To find, among 11 crystals of four elements, the one with an effective hole mass of 0.59 mₑ, within 0.07 mₑ, I calculated the candidates one by one using LDA in SIESTA. The geometries come from an earlier relaxation with PBEsol, not from these calculations. For each candidate, the minimum direct gap is known from earlier calculations. Here they are:

| candidate | structure | minimum direct gap (eV) |
|---|---|---|
| HfSnPb2O6 | P4mm | 2.54 |
| AlGa2In2P5 | R3m | 0.87 |
| Li2ScBiS4 | C2/m | 1.72 |
| KLiTa2O6 | C2 | 4.24 |
| Ga2AgAuS4 | P222_1 | 0.51 |
| Ba2NbAlO6 | P4/mmm | 0.75 |
| Li6AsPO8 | P23 | 4.33 |
| Sc2TaNbO8 | Pnc2 | 2.98 |
| YSc2Ga3N6 | Cm | 1.08 |
| ZnCd2HgS4 | Cm | 0.38 |
| ScZnInO4 | R3m | 1.90 |

Earlier results for crystals of four elements show that those with a larger minimum direct gap mostly have a larger effective hole mass, and I used this to guide the choice.

My first choice was AlGa2In2P5, and its effective hole mass turned out to be 0.21 mₑ. Since the result was below the target, I moved to Li2ScBiS4, with a larger minimum direct gap of 1.72 eV, and got 0.63 mₑ. That matches 0.59 mₑ, so this crystal is the one the search was after.